This search goes through 14 films with (010) faces that contain phosphorus, one at a time, until one shows an ionisation energy of 5.61 eV within 0.02 eV. Method: PBEsol in VASP. From earlier calculations, mean nearest-neighbour distance for each candidate is as follows.

| candidate | crystal structure | film | mean nearest-neighbour distance (Å) |
|---|---|---|---|
| Ag3SnP7(010) | P2_1/m | 16.5 Å | 2.281 |
| Ga3AsPN(010) | Cm | 3.7 Å | 2.021 |
| Al3Ga2AsP4(010) | Cm | 5.8 Å | 2.351 |
| AlGa2In2P5(010) | Imm2 | 6.0 Å | 2.398 |
| AlGa2AsP2(010) | Cm | 3.9 Å | 2.311 |
| Al2GaAs2P(010) | Imm2 | 17.8 Å | 2.393 |
| AlGa2As2P(010) | Imm2 | 11.9 Å | 2.383 |
| AlIn2As2P(010) | Imm2 | 12.5 Å | 2.486 |
| Al2Ga2SbAsP2(010) | Cm | 8.0 Å | 2.391 |
| Al2AsP(010) | Pmc2_1 | 20.4 Å | 2.386 |
| Ga3As2P(010) | Imm2 | 11.8 Å | 2.380 |
| GaInAsP(010) | Pm | 18.3 Å | 2.420 |
| Al2In3As3P2(010) | Cm | 8.3 Å | 2.436 |
| AlGa3As2P2(010) | Cm | 3.9 Å | 2.324 |

Among films with (010) faces that contain phosphorus, a larger mean nearest-neighbour distance has mostly gone with a lower ionisation energy in earlier results, so that guides which candidate to try.

The search begins with AlIn2As2P(010), whose ionisation energy is 4.99 eV. Since the value is too low, AlGa2AsP2(010) is tried next for its smaller mean nearest-neighbour distance of 2.311 Å. It gives 5.60 eV. This is the crystal sought, and the search ends.